Which biaxial strain in the (0001) plane gives Si2GeSn (P3m1) the density I wanted

I wanted to find the biaxial strain in the (0001) plane at which Si2GeSn (P3m1) has a density of 4.14 g/cm³, give or take 0.02 g/cm³, and used r2SCAN in GPAW 26.7.0 to get there. Keep in mind that I can only compute at -3, -1.5, 0, +1.5 and +3 %.

My first run was at +3 %, which gives 4.03 g/cm³. The current value is too low. I went to 0 % because stretching a crystal usually lowers its density, and that run returned 4.23 g/cm³. Linearly, the last two runs point to about +1.4 %. I used +1.5 %, the nearest available setting, which comes out at 4.13 g/cm³. That falls inside the tolerance, and the search took three runs in total.

Here are all the runs I just described, in the order I made them:

```
strain (%),density (g/cm³)
3,4.03
0,4.23
1.5,4.13
```